Searching crystals that contain oxygen for a target minimum direct gap

Sought: a crystal among 13 crystals that contain oxygen with a minimum direct gap of 4.066 eV, to within 0.200 eV. Calculations use revPBE+D3(BJ) in CP2K, one candidate after another. Geometries come from a prior relaxation with PBEsol.

The known mean atomic masses of the candidates are listed below.

| candidate | structure | mean atomic mass (u) |
|---|---|---|
| BPO4 | P1 | 18 |
| LaLuO3 | R-3c | 72 |
| ZnAl2O4 | spinel | 26 |
| AlIn2Cu3O6 | C2/m | 45 |
| MgO | wurtzite | 20 |
| ZnSnO3 | R-3 | 46 |
| MgZnCdO3 | P3m1 | 42 |
| SiGeO4 | Pmn2_1 | 27 |
| CdAl2O4 | spinel | 33 |
| SiGeO4 | I4_1md | 27 |
| K2HgO2 | I4/mmm | 62 |
| AlGaCu2O4 | P-3m1 | 36 |
| Al2O3 | R-3c | 20 |

Earlier results for crystals that contain oxygen link mean atomic mass and minimum direct gap: where the mean atomic mass is higher, the minimum direct gap is mostly smaller. This rule guides the search.

The first calculation, for SiGeO4 (I4_1md), gives 2.938 eV.

Since the value is too low, BPO4 follows, with its lower mean atomic mass of 18 u. The result is 5.621 eV.

The result is too high. Next is ZnAl2O4, whose mean atomic mass is higher at 26 u, and it gives 4.153 eV.

This crystal meets the target within the tolerance, which ends the search.